Log: maximum zone-centre phonon frequency without LO shift of GaInSe2 (R3m) as a function of pressure

I am searching for the pressure that brings the maximum zone-centre phonon frequency without LO shift of GaInSe2 (R3m) to 280.06 cm⁻¹, within 1.00 cm⁻¹. Each run is an LDA calculation in CP2K 2026.2. My runs have to be done at one of 0, 2, 4 and 6 GPa.

Starting at 0 GPa, I get 272.42 cm⁻¹. My starting point was already at the end of the range, and the result there was too low. That leaves only one direction to go, so the next run was 4 GPa, which gave 287.47 cm⁻¹.

A straight line through the last two runs reaches the target at about 2.0 GPa. The nearest setting available is 2 GPa, which gives 280.59 cm⁻¹. Good enough: the result is within tolerance, and I made three runs in total.